At which pressure does MoS2 (2H-MoS2 type) reach a shortest interatomic distance of 2.356 Å, within 0.003 Å? We determine this by r2SCAN+rVV10 calculations with the unnamed code. For this question, only the settings 0, 0.9, 1.8, 2.1, 4.2, 4.5, 9, 15, 18, 22.5, 30 and 45 GPa are open to us in the runs.

We begin with 4.2 GPa, which yields 2.390 Å. Known from physics: pressure usually brings the atoms closer together. With the current value too high, the search moves to 22.5 GPa and obtains 2.347 Å.

A straight line through the two latest points gives about 18.67 GPa. We run the nearest available setting, 18 GPa, and get 2.356 Å. Since this value is within the tolerance, we stop here, after three runs.